This search looked for the pressure that brought the lattice parameter a of TiB2 (P6/mmm) to 2.9756 Å, within 0.0010 Å, using LDA calculations in CP2K. The settings open to the runs were limited to 0, 2.5, 5 and 7.5 GPa.

The first calculation was done at 0 GPa and gave 2.9911 Å. At this point the result was too high. It is known that pressure usually shortens the lattice parameters, so the search moved to 5 GPa. This gave 2.9759 Å. This met the target within the tolerance. In all, two runs were made.